The band gap of Ba3ZrTi2O9 (P4/mmm) should come to 1.83 eV, within 0.01 eV. The question is which biaxial strain in the (001) plane achieves this. Runs with PBE in SIESTA are used to find out. All structures had first been relaxed with PBEsol. The search is limited to -1, -0.5, 0, +0.5 and +1 %. Runs cannot be made at any other setting.

The search starts at +1 %. The result is 1.72 eV. The first run used the setting at one end of the range. Its value was too low. Only settings on one side remain. The next run uses +0.5 %. It gives 1.75 eV. A straight line through the last two runs reaches the target at about -0.83 %. The nearest available setting is -1 %. It gives 1.83 eV. The target is met. The search ends here, after three runs.